The question here is at which pressure the transverse speed of sound of LiCl (rock salt) reaches 3.63 km/s, within 0.04 km/s. We'll answer it with PBEsol calculations in VASP. We can only run it at 0, 2.5, 5 and 7.5 GPa, so those are the settings to pick from.

At 5 GPa, the result is 3.76 km/s.

The value is above the target, but one run doesn't tell us which way to move. At 2.5 GPa we get 3.56 km/s. The target of 3.63 km/s lies between the results for 2.5 GPa and 5 GPa, which are neighbouring settings, but neither one is within the tolerance. The closer of the two is 2.5 GPa, at 3.56 km/s. A straight line between the two results would hit the target at about 3.4 GPa.